At which share of O replaced by S does SiGeO4 (I-4) reach a Young's modulus of 40.0 GPa, within 0.9 GPa? We answer this with MACE-MPA-0 calculations in MACE 0.3.16. Any run has to use one of 25, 50, 75 and 100 %.

Starting at 50 %, the calculation yields 54.7 GPa. The value is above the target. With only one point, the direction is unclear, so we try 75 % and get 40.5 GPa. This lies within the tolerance of the target, so the search ends after two runs.